Using WC in SIESTA, we calculate the density of 16 crystals of three elements in sequence until one reaches 4.305 g/cm³ within 0.300 g/cm³.

The mean atomic mass of each candidate is already known and listed below.

| candidate | mean atomic mass (u) |
|---|---|
| VMoN (Imma) | 54 |
| CdCuO2 (R3m) | 52 |
| TiNbB4 (P6/mmm) | 31 |
| Na2HgCl3 (P-3m1) | 59 |
| CuAu2Sn (Heusler) | 144 |
| HfWO4 (Pmn2_1) | 71 |
| NbWO5 (Amm2) | 51 |
| RbNaO (P4/nmm) | 41 |
| LaYN2 (P-1) | 64 |
| RbBrO3 (R3m) | 43 |
| RbAgI2 (P-3m1) | 112 |
| Ca3VN3 (Cmcm) | 30 |
| ZnHg3Se4 (P3m1) | 123 |
| SrAs2S6 (P-31m) | 48 |
| ScZr3Si4 (Imm2) | 54 |
| ScIn5N6 (P31m) | 59 |

Guided by earlier results for crystals of three elements, in which the density is mostly higher where the mean atomic mass is higher, the search proceeds accordingly. The search begins with LaYN2. Its calculated density is 6.474 g/cm³. Too high: the next candidate needs a lower mean atomic mass. RbBrO3, at 43 u, yields 4.191 g/cm³. This is the crystal sought, and the search ends after two runs.